This section finds the biaxial strain in the (0001) plane that gives InN (wurtzite) a bulk modulus of 125.7 GPa, within 2.0 GPa. All runs used PBEsol as implemented in Quantum ESPRESSO. Only 0, +1.5, +3 and +4.5 % are available as settings for the runs.

A first calculation at 0 % yields 136.2 GPa.

An extreme setting was tried first. It gave a value that was too high, which left settings on one side only. The second run, with +1.5 %, gave 124.6 GPa.

This meets the target within the tolerance. The search required two runs.